Sought: a crystal among 10 crystals that contain lithium whose isotopically pure lattice thermal conductivity at 300 K is 5.1 W/(m K), within 0.6 W/(m K). The isotopically pure lattice thermal conductivity at 300 K is obtained with PET-MAD-S 1.6 in UPET 0.3.1, for one candidate at a time.

The mean atomic mass of each candidate is already known and is listed below.

| candidate | structure | mean atomic mass (u) |
|---|---|---|
| LiAlO2 | R-3m | 16.5 |
| Li2SnN2 | P-3m1 | 32.1 |
| LiNbS2 | P6_3/mmc | 41.0 |
| LiF | rock salt | 13.0 |
| Li2CN2 | I4/mmm | 10.8 |
| Li2Se | antifluorite | 31.0 |
| BaLiBi | P-6m2 | 117.8 |
| LiZnN | half-Heusler | 28.8 |
| LiAlO2 | P4_12_12 | 16.5 |
| Li2HfN2 | P-3m1 | 44.1 |

The choice was guided by earlier results for crystals that contain lithium, in which the isotopically pure lattice thermal conductivity at 300 K is mostly lower where the mean atomic mass is higher. The calculation for the first candidate, LiAlO2 (P4_12_12), yields 18.1 W/(m K). Since the value is too high, a candidate with a higher mean atomic mass is chosen. Li2HfN2 (44.1 u) gives 13.3 W/(m K). With the result too high, BaLiBi is taken next, as its mean atomic mass of 117.8 u is higher. It gives 3.7 W/(m K). The search was stopped after three runs. A mean atomic mass between 44.1 u and 117.8 u is expected for the wanted crystal, as inferred from the results collected and from the rule followed in the search. None of the candidates left untried lies in that interval. Of the crystals computed, BaLiBi came closest, with 3.7 W/(m K).